This workflow looks for the biaxial strain in the (100) plane that brings the minimum direct gap of HfGeSn2O8 (Pmmm) to 1.07 eV, allowing a deviation of 0.01 eV, and answers the question with PBEsol calculations in ABINIT 10.8.3. Runs are possible only at the following settings: -1.6, -0.8, 0, +0.8 and +1.6 %.

The search begins at +0.8 %, where the calculation gives 1.14 eV.

As the result is too high and the direction of change is not yet known, the workflow tries -0.8 % next and obtains 1.28 eV.

A straight line through the last two runs reaches the target at about +1.60 %. The nearest available setting is +1.6 %, which gives 1.07 eV.

With this, the target of 1.07 eV is met within the tolerance, and no further runs are needed.